## Which of the crystals that contain indium has the wanted bulk modulus

The search covers 10 crystals that contain indium. The goal is a bulk modulus of 64 GPa, within 7 GPa. Each candidate is calculated in turn with LDA in VASP. For each candidate, the formation energy is already known from earlier calculations. The values follow.

\begin{tabular}{lrr}
\hline
candidate & structure & formation energy (eV/atom) \\
\hline
GaIn3Sb4 & P-43m & -0.0858 \\
AlGaIn2SbAs3 & Pmm2 & -0.2275 \\
Al2In2SbAs3 & Pm & -0.2551 \\
MgZrInIr & F-43m & -0.5475 \\
ScInCu2O4 & C2/m & -2.0141 \\
InCuO2 & P6\_3/mmc & -1.3996 \\
TiInN2 & P4/mmm & -0.7718 \\
Ti3InN4 & Pm-3m & -1.3827 \\
InSb & wurtzite & -0.0767 \\
In2Cd & antifluorite & 0.0410 \\
\hline
\end{tabular}

For crystals that contain indium, earlier results link formation energy and bulk modulus. A higher formation energy usually comes with a lower bulk modulus. The next candidate is chosen on this basis.

The search starts with In2Cd, whose bulk modulus is 49 GPa. Since this falls short of the target, the search moves to a lower formation energy. GaIn3Sb4 has -0.0858 eV/atom and gives 49 GPa. The value is too low. So the next pick is AlGaIn2SbAs3, whose formation energy is lower, at -0.2275 eV/atom. It gives 62 GPa. This crystal meets the target of 64 GPa. The search stops here.